For ZnSO4 (F-43m), the band gap depends on the pressure. Using PBE in Quantum ESPRESSO 7.5, we search for the pressure that gives 4.67 eV, within 0.03 eV. Consider only 0, 1.5, 3, 4.5 and 6 GPa, since runs at any other setting are not possible here.

At 6 GPa, the calculation yields 4.95 eV. The first value is too high, and it was obtained at an end of the range. Only one direction is left. Setting 3 GPa gives 4.66 eV. This lies within the tolerance, and the search ends.